I want to find, among 15 crystals that contain sulfur, one with a minimum direct gap of 1.28 eV, within 0.08 eV. I compute the candidates one after another with PBEsol in the unnamed code. Before starting, I collect the known formation energy of each candidate from earlier calculations in a table.

```
candidate	structure	formation energy (eV/atom)
ZnGa2CdCu2S6	P1	-0.6341
Mg2Zn2SeS3	P3m1	-1.0735
Ag6WGeS8	Pm	-0.2440
Zn3CdSeS3	R3m	-0.7285
AlAuS2	I-42d	-0.6088
HgPb2SeS2	P-3m1	-0.3700
KInS2	I4/mcm	-0.9498
Cd4SeS3	Pmm2	-0.6220
FeS2	Pnnm	-0.7328
CdS	wurtzite	-0.6459
Ga2CdS4	I-4	-0.7141
InAg2BS4	I-4	-0.3675
Ge3Sn3Te3SeS2	Cm	-0.2614
Li4Cd2GeSnS8	Pm	-0.8746
Pb2SeS	R-3m	-0.5487
```

Guide for the search: among crystals that contain sulfur, earlier results show that a higher formation energy mostly comes with a smaller minimum direct gap.

My first calculation is for HgPb2SeS2. It gives 0.59 eV. The last value is too low. I continue with Cd4SeS3, whose formation energy of −0.6220 eV/atom is lower, and get 0.80 eV. With the result below the target, I go to a lower formation energy and calculate FeS2 (−0.7328 eV/atom). It gives 1.26 eV. This is the crystal sought. The search is complete.